**Biaxial strain in the (100) plane as a control on the mean nearest-neighbour distance of TiNb2N3 (Immm)**

We ask at which biaxial strain in the (100) plane the mean nearest-neighbour distance of TiNb2N3 (Immm) reaches 2.1050 Å, within 0.0030 Å, and answer this with calculations using r2SCAN in the unnamed code. Only the settings -3, -1.5, 0, +1.5 and +3 % enter the calculations, so the answer must come from among them.

At 0 %, the first calculation yields 2.1387 Å.

The current result is too high, and stretching a crystal usually moves its atoms apart. The next run therefore uses −3 % and yields 2.1064 Å. With this result inside the tolerance, the search concludes.